Question: what biaxial strain in the (100) plane gives Pt4SiGe3 (Pm) a density of 13.094 g/cm³, within 0.020 g/cm³? Runs at several settings with r2SCAN in VASP 6.6.1 answer it. Possible runs are restricted to the settings -2, -1, 0, +1 and +2 %.

We start at 0 % and obtain 13.224 g/cm³. So far the result is too high. From physics we know that stretching a crystal usually lowers its density. Following that, the next run is at +1 %, which gives 13.099 g/cm³. With this, the target 13.094 g/cm³ is met within the tolerance. The search is complete.